Dependence of the lattice parameter a of ScAlGa2N4 (P3m1) on pressure

This section determines, by PET-OMAD-S calculations in UPET, the pressure for which the lattice parameter a of ScAlGa2N4 (P3m1) is 3.199 Å, within 0.004 Å. The admissible settings for a run are limited to 0, 4, 8 and 16 GPa.

The search begins at 0 GPa, where the result is 3.232 Å. At this stage the result was too high. It is known that pressure usually shortens the lattice parameters. Accordingly, the search moved to 4 GPa, where the calculated value was 3.209 Å. The direction was correct, though the step was too small. At 16 GPa, further along, the result is 3.150 Å. With the target bracketed by the runs at 4 GPa and 16 GPa, the next run is placed at 8 GPa, giving 3.187 Å. The search ended without a matching setting. The results for 4 GPa and 8 GPa, adjacent among the available settings, bracket the target of 3.199 Å, yet both lie outside the tolerance. The nearest result, 3.209 Å, belongs to 4 GPa, and a straight line between the two results reaches the target at approximately 5.8 GPa.

In order of execution, the runs were as follows.

```
pressure (GPa)  a (Å)
0               3.232
4               3.209
16              3.150
8               3.187
```